### Searching crystals that contain fluorine for a target band gap

We search 10 crystals that contain fluorine for a band gap of 6.99 eV within 0.30 eV, running PBEsol in FLEUR for one candidate after another. Structures come from an earlier relaxation with r2SCAN.

The mean atomic mass of each candidate is already known:

| candidate | structure | mean atomic mass (u) |
|---|---|---|
| HfF2 | I4/mmm | 72.16 |
| LiF | zinc blende | 12.97 |
| YOF | P4/nmm | 41.30 |
| Sc2In2As3F3 | C2 | 60.13 |
| RbBiF4 | R-3m | 61.74 |
| BaCdAsF | P4/nmm | 85.92 |
| MgF2 | rutile | 20.77 |
| CaF2 | Pnma | 26.02 |
| Y2PF3 | Cmmm | 44.30 |
| Na3AlF6 | Fm-3m | 20.99 |

Among crystals that contain fluorine, a higher mean atomic mass has mostly gone with a smaller band gap in earlier results. The search uses this to pick candidates. First, BaCdAsF is calculated, giving a band gap of 0.91 eV. That is too low, so a crystal with a lower mean atomic mass comes next: YOF, with a mean atomic mass of 41.30 u. It gives 4.92 eV. The last two results, on a straight line, reach the target at a mean atomic mass of about 18.27 u. We take MgF2 (20.77 u), the nearest remaining, and get 6.96 eV. MgF2 meets the target of 6.99 eV with 6.96 eV, after three runs.